Which of the crystals that contain carbon has the density we want

Here we have 11 crystals that contain carbon, and we want the one whose density is 6.04 g/cm³, give or take 0.30 g/cm³. The density of each candidate gets calculated with MACE-MPA-0 in MACE, one after the other.

For every candidate, we already know the mean atomic mass, listed here:

```
candidate	structure	mean atomic mass (u)
Ta6NbC7	Immm	90
ZrHfMo2C4	C2/m	64
SiSn2C3	Cmc2_1	50
Ta2CN	Imm2	97
TiNbPC	P4/mmm	46
V4GeSnC4	P3m1	44
ZrHf2CN2	C2	81
Ta2VMoC4	C2/m	70
HfSi5C6	Pm	33
Nb2C	Pnma	66
Na6CS	P-6m2	23
```

Going by earlier results for crystals that contain carbon, those whose mean atomic mass is higher mostly have a density that is higher. That steers the next pick.

1. The first candidate is ZrHfMo2C4, and it gives 9.24 g/cm³.
2. The result exceeds the target, and the search turns to a lower mean atomic mass. The choice is TiNbPC, at 46 u, which yields 5.95 g/cm³.

So this is the crystal we were looking for.